## Identification of a crystal with a given effective hole mass from among crystals that contain selenium

From 11 crystals that contain selenium, a crystal is to be identified whose effective hole mass is 0.175 mₑ, within 0.040 mₑ. The effective hole mass is obtained one candidate at a time from LDA calculations in GPAW. The crystal structures had been relaxed with PBE before these calculations. For each candidate, the minimum direct gap has already been calculated. The values are as follows.

| candidate | minimum direct gap (eV) |
|---|---|
| ZnPb3Se3S (R3m) | 1.3 |
| MgCd2Se2S (I-4m2) | 1.0 |
| Zn3SeS2 (P3m1) | 1.2 |
| BeCd2Se2S (I-4m2) | 0.9 |
| TaNbSe5 (Cm) | 0.6 |
| MgPbTeSe (P3m1) | 1.8 |
| NaH6SeO6F (R3) | 3.1 |
| ZnCd2Se2S (I-4m2) | 0.5 |
| GaAuGeSe4 (I-4) | 0.4 |
| ZnPbTeSe (P3m1) | 1.4 |
| Mg3Se2S (P-6m2) | 1.6 |

The choice is guided by earlier results for crystals that contain selenium: where the minimum direct gap is larger, the effective hole mass is mostly larger as well. Starting with BeCd2Se2S, the calculated effective hole mass is 0.245 mₑ. Since the value is too high, a candidate with a smaller minimum direct gap is chosen, namely TaNbSe5 (0.6 eV). The calculation gives 1.115 mₑ. The value for TaNbSe5 departs from the target, contrary to expectation from the minimum direct gap. Other factors evidently play a part. The search proceeds. To lower the result, the search moves to a smaller minimum direct gap: GaAuGeSe4, with 0.4 eV, gives 0.149 mₑ. As this agrees with the target value of 0.175 mₑ within the tolerance, this crystal is the one sought.